Matching a target estimated Vickers hardness within crystals of two elements

Question: which of 9 crystals of two elements reaches an estimated Vickers hardness of 18.49 GPa, within 0.60 GPa? I answer it one calculation at a time, with PBE in SIESTA.

Earlier calculations give the bulk modulus of each candidate:

```
candidate           bulk modulus (GPa)
BP (wurtzite)                      159
Si3Ge (P3m1)                        79
Si3Ge (P-4m2)                       79
SiGe (wurtzite)                     72
AlP (wurtzite)                      81
AlAs (zinc blende)                  66
AlP (zinc blende)                   81
Si3N4 (I-43d)                      239
BAs (zinc blende)                  123
```

I rely on a trend seen in earlier results for crystals of two elements: a higher bulk modulus usually means a higher estimated Vickers hardness.

Starting with Si3Ge (P-4m2): 8.69 GPa. Below target. The next choice is BP, with a higher bulk modulus of 159 GPa, giving 23.75 GPa. A linear estimate gives a bulk modulus of about 131 GPa. Among the remaining candidates, BAs is closest with 123 GPa. It gives 18.37 GPa. That is the crystal sought. I needed three runs to find it.